For ZnCd2SnO4 (Pm), the aim is to locate the biaxial strain in the (001) plane at which the density equals 6.48 g/cm³ within 0.01 g/cm³. The runs below were done with MACE-MPA-0+D3(BJ) in MACE 0.3.16. For this question the available runs cover -2.4, -1.2, 0, +1.2 and +2.4 % only.

The opening run is made at 0 % and comes out at 6.54 g/cm³.

Given that stretching a crystal usually lowers its density, a result that is too high calls for a move toward +2.4 %. The run there gives 6.42 g/cm³.

By a linear estimate from the last two runs, the target should lie near +1.2 %. Using the closest available setting, +1.2 %, gives 6.48 g/cm³.

The value is close enough to the target of 6.48 g/cm³, which ends the search after three runs.